This search goes through 9 crystals that contain vanadium to find one with a formation energy of -0.71 eV/atom, within 0.04 eV/atom. The formation energy is calculated with PET-OMAD-S in UPET 0.3.1, one candidate at a time. Since the mean nearest-neighbour distance of each candidate was calculated earlier, we can list it right away:

| candidate | mean nearest-neighbour distance (Å) |
|---|---|
| Nb3V3GaGe (R3) | 2.518 |
| TaV5CN5 (P3m1) | 2.039 |
| TiTa2VC4 (P2/m) | 2.148 |
| NbVMo2 (F-43m) | 2.703 |
| HfV2 (cubic Laves) | 2.699 |
| V2RuW (Heusler) | 2.606 |
| V2Mo (cubic Laves) | 2.585 |
| ZrVN (P4/nmm) | 2.083 |
| VSi3C4 (P3m1) | 1.894 |

Among crystals that contain vanadium, those with a larger mean nearest-neighbour distance have mostly shown a higher formation energy in earlier results. That rule guides the choice here.

We begin with V2RuW. Its calculated formation energy is -0.21 eV/atom.

Because the result is too high, we choose TiTa2VC4, whose mean nearest-neighbour distance of 2.148 Å is smaller. Its result is -0.72 eV/atom.

This is the crystal we were looking for, so the search is finished.